The aim is to find, among 10 crystals of 6 elements, one with a band gap of 4.172 eV (tolerance 0.200 eV). Each candidate is calculated in turn with PBEsol in Quantum ESPRESSO.

The known mean atomic mass of each candidate:

```
candidate,mean atomic mass (u)
Li4H8IBr2ClO4 (Pm),21
BaPbC2S2N2Cl2 (Pm),53
BaSrLa2Cu2B2O10 (P4),45
Zn2CdHgP2BrCl (Cm),78
NaCa2LiSi2H2O8 (P1),19
Ba2CoCu2SeSO2 (Cmmm),67
Sr2ZrTi2SnPb2O12 (I4mm),54
Mg5Cd2Hg3TeSeS8 (Pm),71
Ba2SrPbI2Cl2F4 (Pm),81
CaLi2MgAsPO8 (P3),22
```

For crystals of 6 elements, earlier results mostly pair a higher mean atomic mass with a smaller band gap, and this guides the search.

The search begins with Ba2SrPbI2Cl2F4, at 3.806 eV.

Below the target, hence Zn2CdHgP2BrCl next, whose mean atomic mass of 78 u is lower. Result: 1.228 eV.

The result for Zn2CdHgP2BrCl moved away from the target, against the rule of thumb, so the mean atomic mass is not all that counts. The search continues. Since the value is too low, we pick BaSrLa2Cu2B2O10 with its lower mean atomic mass (45 u) and obtain 0.000 eV.

The result for BaSrLa2Cu2B2O10 went against the expected trend, so factors besides the mean atomic mass matter. The search goes on. Since the value is too low, we pick Li4H8IBr2ClO4 with its lower mean atomic mass (21 u) and obtain 4.116 eV.

That is within tolerance. This crystal is the one looked for, and the search ends.